## Selection of crystals of space group Cc by band gap

The aim is to identify, among 11 crystals of space group Cc, a crystal whose band gap is 1.5 eV within 0.2 eV. Calculations with r2SCAN in GPAW are performed on one candidate at a time.

The table below lists the mean nearest-neighbour distance of every candidate, taken from earlier calculations.

```
candidate  mean nearest-neighbour distance (Å)
ZnSiAsP                                   2.31
Si3GeC2                                   1.98
SnO2                                      1.93
GeO2                                      1.75
InCuSeS                                   2.38
Na3BSe2S                                  2.31
GeSn3                                     2.67
Ge3Sn                                     2.51
AlIn2N3                                   1.98
BaHfGe2Cl                                 2.71
SiO2                                      1.62
```

Prior results for crystals of space group Cc suggest that the band gap is mostly smaller where the mean nearest-neighbour distance is larger, and the search makes use of this relation. The initial candidate, SnO2, gives a value of 2.9 eV. The value lies above the target. The next candidate is therefore ZnSiAsP, with a larger mean nearest-neighbour distance of 2.31 Å, and its calculation yields 1.4 eV. With this value the search is complete, as this crystal meets the requirement.